For TiVGe4 (F222), we look for the biaxial strain in the (001) plane that gives a mean nearest-neighbour distance of 2.615 Å, to within 0.001 Å. Each run is a SevenNet-l3i5 calculation in SevenNet 0.13.0. The choice is restricted to 0, +0.8, +1.6 and +2.4 %, since these are the only settings at which a run can be made.

At 0 %, the starting point, the result is 2.619 Å.

An extreme setting was used first, and it produced a value above what we want. The search can only go one way from there. The next run, with +1.6 %, gives 2.611 Å.

Drawing a straight line through the last two results, we expect the target at roughly +0.80 %. We run at +0.8 %, the closest available setting, and obtain 2.615 Å.

This result lies within the tolerance, which completes the search.